# The volume per atom of Ta2NbTe6 (Cm) as a function of biaxial strain in the (100) plane

Using PBE+D3(BJ) in VASP, we looked for the biaxial strain in the (100) plane at which the volume per atom of Ta2NbTe6 (Cm) comes to 25.486 Å³, allowing a deviation of 0.030 Å³. The available runs are restricted to -0.75, 0, +0.75 and +1.5 %, and intermediate settings were not computed.

Starting at 0 %, we obtain 25.098 Å³. So far the result is too low. Because stretching a crystal usually gives it more volume, the search continued with +1.5 % and obtained 25.469 Å³. This lies within the tolerance around the target of 25.486 Å³, so the search ends after two runs.